**Finding a crystal with a chosen shear modulus among crystals of space group Cmmm that contain tungsten**

Which of 8 crystals of space group Cmmm that contain tungsten has a shear modulus of 23.9 GPa, within 2.0 GPa? We calculate the shear modulus one candidate at a time with SevenNet-0 in SevenNet. The formation energy of each candidate is known from earlier calculations and is listed in the following table.

```
candidate,formation energy (eV/atom)
NbW3,-0.08
NbWSi4,-0.42
WMoSi4,-0.49
Zr2VW3,-0.01
CrWSi4,-0.37
NbW,-0.13
ThWB4,-0.61
Nb2VW3,-0.16
```

Earlier results for crystals of space group Cmmm that contain tungsten show that those with a higher formation energy mostly have a lower shear modulus, and this guided the choice of candidates. Starting with ThWB4, the calculated shear modulus is 72.2 GPa. This is too high, so a crystal with a higher formation energy comes next: NbW3, whose formation energy is -0.08 eV/atom. It gives 24.0 GPa. That places it within the tolerance, and the search concludes after two runs.